Transverse strain of CsRbAg4I6 (Amm2) as a function of strain along [010] under uniaxial stress, and where it meets the target

The question here is at which strain along [010] under uniaxial stress the transverse strain of CsRbAg4I6 (Amm2) reaches -0.871 %, within 0.090 %. I answered it with PBEsol calculations in VASP. Keep in mind that we can run it at -2.4, -1.2, +1.2 and +2.4 %, and at no other setting.

The first run, at +1.2 %, gave -0.401 %. The value so far is too high. Since a crystal that is stretched in one direction usually shrinks across it, the next setting belongs on the side that corrects this, so I tried +2.4 %, which gives -0.826 %. That meets the target within the tolerance, so there was no need to go further. In all, the search used two runs.